Tuning the minimum direct gap of ZnSe (zinc blende) by pressure

For ZnSe (zinc blende), we look for the pressure that brings the minimum direct gap to 1.285 eV, allowing a tolerance of 0.006 eV. Each run is a calculation with PBEsol in GPAW. It is worth stating the constraint explicitly: the only settings available for runs are 0, 0.5, 1, 1.5 and 2 GPa.

The first run, at 2 GPa, gives 1.369 eV. With the first run at one end of the range and its value too high, there is only one direction left to search. 1.5 GPa comes next and yields 1.342 eV. The straight line through the two most recent results crosses the target close to 0.44 GPa. So we run at 0.5 GPa, the nearest setting, and get 1.284 eV. This result is within the tolerance, so the search is finished.

The table below lists every run described above, in the order in which they were made.

| pressure (GPa) | minimum direct gap (eV) |
|---|---|
| 2 | 1.369 |
| 1.5 | 1.342 |
| 0.5 | 1.284 |